Using PBEsol in ABINIT 10.8.3, we search for the strain along [0001] under uniaxial stress at which Al3AsPN (P3m1) has a volume per atom of 17.315 Å³, to within 0.020 Å³. Calculations are available only at -2.4, -1.2, 0, +1.2 and +2.4 %.

The first run, at 0 %, gives 17.523 Å³. It is known that stretching a crystal usually gives it more volume. As the result was too high, the search moved to -2.4 % and obtained 17.324 Å³. This result lies within the tolerance, which ends the search after two runs.